The search covers 13 crystals of space group C2/m. Sought: a Debye temperature of 284.49 K within 20.00 K, calculated with SevenNet-0 in SevenNet 0.13.0, one candidate per run. Earlier calculations give the following volume per atom for the candidates.

```
candidate   volume per atom (Å³)
Mg5CuO6                    9.701
Cu2AgPt                   14.538
Hf4CN3                    11.886
Al2Ga2SnO8                11.324
Fe2Sb2O7                  14.590
Zr4CN3                    12.517
Co5Ir                     11.457
Zr3Ti2NbN6                11.326
NiCu2Pt                   12.715
Na3Ti2CoO6                10.827
Hf2VWC4                   11.080
Li2AlGaO4                  8.744
Ti4CN3                     9.724
```

The choice of candidate relies on earlier results for crystals of space group C2/m, in which a larger volume per atom mostly came with a lower Debye temperature.

1. First run on Hf2VWC4: 428.82 K.
2. Since the value is above the target, NiCu2Pt follows, with its larger volume per atom of 12.715 Å³. It gives 295.13 K.

The target was 284.49 K, and this crystal meets it. Search stopped after two runs.